For NaScO2 (R-3m), the biaxial strain in the (0001) plane is changed until the volume per atom is 12.559 Å³, within 0.040 Å³. All runs are done with rev-vdW-DF2 in CP2K. Only the values 0, +1.5, +3 and +4.5 % can be sampled in the calculations.

At 0 %, the first run gives 11.708 Å³. The value so far is too low. We know that stretching a crystal usually gives it more volume. The next run therefore used +3 %. It gave 12.260 Å³. The last two runs, joined by a straight line, point to about +4.6 %. At +4.5 %, the nearest available setting, the result is 12.536 Å³. The target is reached at +4.5 %, where the value is 12.536 Å³. This took three runs.